We want the change in volume per atom of ZnCd2PbSe4 (P3m1) to come to -10.05 %, give or take 0.40 %, by changing the pressure. Each run is a calculation with PET-OMAD-S in UPET 0.3.1. Only the following settings are available for runs: 1.5, 3, 4.5 and 6 GPa.

A first calculation at 3 GPa yields -5.81 %. The first value lies above the target. To learn which way to move, we add a run at 6 GPa, giving -10.30 %. We have reached the target of -10.05 % within the tolerance, which ends the search.